At what pressure does the lattice parameter a of TaNb2N3 (C2/m) reach 5.4556 Å, to within 0.0020 Å? In this example we answer that question with revPBE calculations in SIESTA. Only the following settings are available for the runs: 0, 2.5, 5 and 7.5 GPa.

The first run, at 7.5 GPa, gives 5.4396 Å. So far the value is too low. Since pressure usually shortens the lattice parameters, the next setting to try is 2.5 GPa, which gives 5.4696 Å. Fitting a straight line to the last two runs puts the target at about 4.8 GPa. Running at the nearest available setting, 5 GPa, we obtain 5.4554 Å. That is close enough to the target of 5.4556 Å, and we can stop.